## A search over crystals that contain sulfur for a given band gap

Among 11 crystals that contain sulfur, one is sought with a band gap of 4.210 eV, within 0.100 eV. Since each band gap must be calculated with G0W0@PBE in VASP, the candidates are taken one by one. The crystal structures had been relaxed with r2SCAN before these calculations.

For all candidates, the mean atomic mass is known in advance:

```
candidate    structure  mean atomic mass (u)
CaS          rock salt                    36
Sn4TeSeS6           C2                    73
PtS           P4_2/mmc                   114
Bi4SeS3I4           Pm                   127
NaCSN              R3m                    20
CaAlInTe2S2         C2                    72
Mg3CdTeS3         P3m1                    51
Li2YScS4          C2/m                    34
SrCaS2          P4/mmm                    48
GaCuSeS           Pmm2                    61
ScTlS2        P6_3/mmc                    78
```

Among crystals that contain sulfur, a higher mean atomic mass has mostly been found together with a smaller band gap in earlier results. The search makes use of this.

For PtS, taken first, the result is 1.210 eV.

Too low. We move to a lower mean atomic mass and take Mg3CdTeS3, whose mean atomic mass is 51 u. The result is 2.215 eV.

The value is below the target, which points to a lower mean atomic mass. Accordingly, NaCSN (mean atomic mass 20 u) is calculated and gives 6.483 eV.

The last two results indicate, by a linear estimate, a mean atomic mass of roughly 37 u. Among those left, CaS with 36 u is nearest, and its result is 4.238 eV.

The result falls within the tolerance, and the search among the crystals stops here after four runs.